This memo tracks a search on MoSeS (P6_3mc). The number of layers is varied until the band gap is 1.73 eV within 0.08 eV. All runs use PBE+D3(BJ) in VASP. Results can be obtained only for 1, 2, 3 and 4 layers.

Run 1 at 2 layers gives 0.88 eV.

The value is below target. To find the direction, we run at 1 layer. Result: 1.68 eV.

The target was 1.73 eV. This result is within the tolerance, so the search stops.